# Finding the share of Ge replaced by Si that gives Mg2Ge (antifluorite) a chosen Debye temperature

At which share of Ge replaced by Si does the Debye temperature of Mg2Ge (antifluorite) reach 523 K, to within 6 K? Calculations with PBE in VASP 6.6.1 are used to find out. Calculations can be run only at the following settings: 0, 25, 50, 75 and 100 %.

We begin at 50 %, which gives 491 K. The value is too low. A single run cannot tell us in which direction to move, so we try 0 % next, which gives 439 K. The last two points, joined by a straight line, reach the target at about 81 %. The closest available setting, 75 %, gives 526 K. This is within the tolerance of the target, and the search is complete.